For NbW7 (P-4m2), I searched for the strain along [100] under uniaxial stress that brings the mean nearest-neighbour distance to 2.6181 Å ± 0.0005 Å. All runs used LAK in VASP. The available settings are limited to -0.8, 0, +0.8 and +1.6 %, and I have no runs at any other value.

At +1.6 %, the first result was 2.6276 Å. So far the result is too high. It is known that stretching a crystal usually moves its atoms apart. On that basis I continued with 0 %, which gave 2.6242 Å. I continued in the same direction to -0.8 %, since the previous step had not gone far enough. It gave 2.6181 Å. The result lies within the tolerance of the target, so no further runs are needed.

All of the runs above are summarized in the following table, in chronological order.

| strain (%) | mean nearest-neighbour distance (Å) |
|---|---|
| 1.6 | 2.6276 |
| 0 | 2.6242 |
| -0.8 | 2.6181 |